The question here is which of 14 films that contain strontium has an electron affinity of 3.48 eV, within 0.07 eV. The electron affinity is calculated one candidate at a time with PBE in VASP. Earlier calculations give the band gap for every candidate, as shown in the following table.

```json
[
  {"candidate": "SrTiNi2Sb2(11-20)", "crystal structure": "R3m", "film": "4.3 Å", "band gap (eV)": 0.391},
  {"candidate": "SrMg2Bi2(11-20)", "crystal structure": "P-3m1", "film": "9.7 Å", "band gap (eV)": 0.696},
  {"candidate": "SrAuBi(11-20)", "crystal structure": "P6_3/mmc", "film": "4.9 Å", "band gap (eV)": 0.738},
  {"candidate": "SrHfCO(11-20)", "crystal structure": "R3m", "film": "5.2 Å", "band gap (eV)": 0.389},
  {"candidate": "BaSrF4(100)", "crystal structure": "Pmn2_1", "film": "6.0 Å", "band gap (eV)": 5.859},
  {"candidate": "SrCd2P2(0001)", "crystal structure": "–", "film": "15 Å, Cd at the surface", "band gap (eV)": 0.700},
  {"candidate": "Sr2NiMoO6(100)", "crystal structure": "I4/m", "film": "11.1 Å", "band gap (eV)": 0.169},
  {"candidate": "SrIn2SbP(11-20)", "crystal structure": "P6_3mc", "film": "8.8 Å", "band gap (eV)": 0.270},
  {"candidate": "SrCdPbP2(0001)", "crystal structure": "–", "film": "15 Å, Pb at the surface", "band gap (eV)": 0.352},
  {"candidate": "Sr2HfSnO6(100)", "crystal structure": "I4/m", "film": "5.8 Å", "band gap (eV)": 2.834},
  {"candidate": "SrZrO3(001)", "crystal structure": "Pnma", "film": "5.8 Å", "band gap (eV)": 3.331},
  {"candidate": "SrZrTiPbO6(100)", "crystal structure": "I-4", "film": "8.6 Å", "band gap (eV)": 2.528},
  {"candidate": "SrPbCl4(11-20)", "crystal structure": "–", "film": "8 Å, Pb at the surface", "band gap (eV)": 3.489},
  {"candidate": "Sr2NF(11-20)", "crystal structure": "R-3m", "film": "3.8 Å", "band gap (eV)": 0.475}
]
```

For films that contain strontium, previous calculations suggest that a larger band gap usually goes together with a smaller value of the electron affinity. The search made use of this trend.

The first calculation is for SrTiNi2Sb2(11-20) and gives 3.26 eV.

The result lies below the target, so Sr2NiMoO6(100) is tried next, as its band gap is smaller (0.169 eV). It gives 4.80 eV.

The value is too high. The next choice is therefore SrHfCO(11-20), which has a larger band gap of 0.389 eV, and its result is 2.44 eV.

Since the result is below the target, a crystal with a smaller band gap is chosen next. This is SrIn2SbP(11-20), whose band gap is 0.270 eV, and it gives 3.42 eV.

With this value inside the tolerance, this crystal is the one that was looked for.